Among 10 crystals of space group Pm-3m, a crystal with a transverse speed of sound of 2.26 km/s, within 0.07 km/s, is sought. Each candidate is calculated in turn with PET-MAD-S 1.6 using UPET 0.3.1.

The mean nearest-neighbour distance of each candidate is known from earlier calculations and is listed below.

| candidate | mean nearest-neighbour distance (Å) |
|---|---|
| CaSn3Se4 | 3.0064 |
| Cs3RbF4 | 2.9681 |
| BaB6 | 1.9538 |
| Y3PbC | 2.6597 |
| Li4BrCl3 | 2.6065 |
| ThY3N4 | 2.4887 |
| ScIn3N4 | 2.3066 |
| Ca3GeSe4 | 2.9438 |
| MgCd3O4 | 2.3113 |
| Y3InP4 | 2.8327 |

Earlier results for crystals of space group Pm-3m show that a larger mean nearest-neighbour distance mostly comes with a lower transverse speed of sound. This trend guides the choice of candidates.

The first candidate is Ca3GeSe4, with a calculated transverse speed of sound of 2.84 km/s.

Too high. Moving to a larger mean nearest-neighbour distance, the next candidate is CaSn3Se4 (3.0064 Å), with a result of 2.23 km/s.

This crystal therefore meets the criterion, and the search stops after two runs.